**Search among crystals of space group P-31m that contain oxygen for a target lattice parameter a**

Aim of this series: pick out, from 12 crystals of space group P-31m that contain oxygen, a crystal with a lattice parameter a of 5.572 Å within 0.020 Å, calculating one candidate at a time with PBE+U in VASP.

The mean atomic mass of each candidate was already known:

<table>
<tr><th>candidate</th><th>mean atomic mass (u)</th></tr>
<tr><td>Rb2Ni2Ge2O7</td><td>41.97</td></tr>
<tr><td>LiFe2IO6</td><td>34.15</td></tr>
<tr><td>Rb2V4O7</td><td>37.44</td></tr>
<tr><td>Cr2Ag5O6</td><td>56.87</td></tr>
<tr><td>Cs2Fe2Si2O7</td><td>41.97</td></tr>
<tr><td>K2Mn4O7</td><td>31.53</td></tr>
<tr><td>Mn2Au5O6</td><td>91.59</td></tr>
<tr><td>K2Ni2Ge2O7</td><td>34.83</td></tr>
<tr><td>LiCr2IO6</td><td>33.38</td></tr>
<tr><td>Rb2V2In2O7</td><td>47.27</td></tr>
<tr><td>K2Mn2Ge2O7</td><td>34.26</td></tr>
<tr><td>Mn2Ag5O6</td><td>57.32</td></tr>
</table>

Guide for the choice: in earlier results for crystals of space group P-31m that contain oxygen, those with a higher mean atomic mass mostly also had a larger lattice parameter a.

A first calculation on K2Ni2Ge2O7 gave a lattice parameter a of 5.242 Å. Result too low. Moved to a higher mean atomic mass with Mn2Ag5O6 (57.32 u): 5.626 Å. Fitting a straight line to the last two results pointed to a mean atomic mass of about 54.16 u. Next was Cr2Ag5O6, with 56.87 u, the nearest available. Result: 5.580 Å. Its result lay within the tolerance, so this was the crystal looked for. The search ended after three runs.